**A wanted density for AlCuO2 (P6_3/mmc): finding the right biaxial strain in the (10-10) plane**

For AlCuO2 (P6_3/mmc), a density of 5.169 g/cm³ is wanted, with a tolerance of 0.009 g/cm³. The biaxial strain in the (10-10) plane is changed from run to run, and the density is calculated each time with HSE06 in the unnamed plane-wave code. For this question, the settings at which runs can be carried out are -0.8, 0, +0.8 and +1.6 %, and no others.

A value of 5.048 g/cm³ is found in the first run, which is made at +0.8 %. So far the result is too low. It is known that stretching a crystal usually lowers its density. Accordingly, 0 % is tried next, and 5.108 g/cm³ is obtained. From the last two runs, a straight line gives about -0.81 % for the target. The closest available setting, -0.8 %, is chosen, and 5.168 g/cm³ is found. This is within the tolerance, so the search is complete.